There are 11 crystals of space group P-6m2 that contain silicon to choose from, and the goal is an elastic constant C11 of 180 GPa within 10 GPa. Candidates are calculated in turn with PET-OMat-S in UPET.

The volume per atom of each candidate is already known from earlier calculations:

| candidate | volume per atom (Å³) |
|---|---|
| ZrCo6Si2Ge4 | 12.9 |
| Pt4SiGe | 15.6 |
| SiSn | 27.9 |
| Fe7Si4 | 11.8 |
| Ti2MoSiC2 | 12.0 |
| Si3GePb2 | 27.8 |
| SiC | 11.1 |
| Ru3MoSi4 | 13.8 |
| Sc2CuSiN4 | 11.8 |
| Ti4AlSiC2 | 13.5 |
| NaLaNi4Si2 | 17.4 |

The choice follows a trend seen in earlier results for crystals of space group P-6m2 that contain silicon: those with a larger volume per atom mostly have a lower elastic constant C11.

First up is SiC. Its elastic constant C11 comes out at 519 GPa. To bring the value down, the next candidate has a larger volume per atom: SiSn (27.9 Å³). The result is 103 GPa. Too low. The next candidate is Si3GePb2, whose volume per atom is smaller at 27.8 Å³, and it gives 85 GPa. The result for Si3GePb2 moved away from the target, against the rule of thumb, so the volume per atom is not all that matters here. The search goes on. To bring the value up, the next candidate has a smaller volume per atom: NaLaNi4Si2 (17.4 Å³). The result is 176 GPa. With this result inside the tolerance, the search is complete after four runs.